Dependence of the maximum zone-centre phonon frequency without LO shift of Na2Au2TeSe (P4mm) on pressure

This section finds the pressure giving Na2Au2TeSe (P4mm) a maximum zone-centre phonon frequency without LO shift of 182.06 cm⁻¹, within 0.70 cm⁻¹, using r2SCAN calculations in the unnamed code. The data set contains runs at 0, 0.5, 1 and 1.5 GPa and at no other settings.

At 0.5 GPa, the first calculation yields 172.63 cm⁻¹. Below target, direction unknown. Next run at 0 GPa: 167.52 cm⁻¹. A straight line through the last two runs reaches the target at about 1.42 GPa. The nearest available setting is 1.5 GPa, which gives 182.05 cm⁻¹. This is within the tolerance, and the search ends.